Candidates: 12 crystals of space group Immm. The longitudinal speed of sound of each is calculated in turn with PET-OMAD-S in UPET until one reaches 3.212 km/s within 0.200 km/s.

Known mean atomic mass for all candidates:

```
candidate,mean atomic mass (u)
NbMoB4,38.68
LaY2Se3,92.27
La2YSe3,100.61
Al8Ru3Os,59.11
Li9BiSb2,42.91
La3Si2N3O4,48.24
Ca2CdPd2,81.08
TiNb2C3,44.95
InTe,121.21
FeW2B2,89.03
CuAu3Sn2,148.65
Ti2Nb3CN4,44.25
```

For crystals of space group Immm, earlier results show that those with a higher mean atomic mass mostly have a lower longitudinal speed of sound. The next candidate is chosen on this basis. The search starts with La3Si2N3O4, which gives 6.676 km/s. To bring the value down, a crystal with a higher mean atomic mass is taken: InTe, at 121.21 u. Its result is 3.305 km/s. The target of 3.212 km/s is met by this crystal, and the search stops here.